Screening films with (11-20) faces by work function

Which of 10 films with (11-20) faces has a work function of 1.581 eV, within 0.100 eV? We calculate the work function one candidate at a time with revPBE in SIESTA.

Earlier calculations supply the mean nearest-neighbour distance for all candidates. We list them in the table below.

| candidate | crystal structure | film | mean nearest-neighbour distance (Å) |
|---|---|---|---|
| SrLa(11-20) | – | 12 Å, Sr at the surface | 3.790 |
| Sr2CaLa3(11-20) | – | 12 Å, Ca at the surface | 3.743 |
| CdAg(11-20) | – | 8 Å, Ag at the surface | 2.904 |
| BaSr2La3(11-20) | – | 12 Å, Ba at the surface | 3.788 |
| Zn2Cd5Ag3(11-20) | – | 8 Å, Zn at the surface | 2.797 |
| InAg3(11-20) | P-6m2 | 7.7 Å | 2.927 |
| NaSr2La3(11-20) | – | 12 Å, Na at the surface | 3.591 |
| ZnCd(11-20) | WC type | 10.2 Å | 2.820 |
| Cd5Ag3Au2(11-20) | – | 8 Å, Au at the surface | 2.877 |
| Cd5Cu2Ag3(11-20) | – | 8 Å, Cu at the surface | 2.754 |

Earlier results on films with (11-20) faces guide the search. In that group, crystals whose mean nearest-neighbour distance is larger mostly have a smaller work function.

1. A first calculation for Cd5Ag3Au2(11-20) yields 3.658 eV.
2. The result exceeds the target. Next comes Sr2CaLa3(11-20), whose mean nearest-neighbour distance is larger at 3.743 Å, and it yields 1.573 eV.

With this the target 1.581 eV is reached, and this crystal is our answer. The search uses two runs.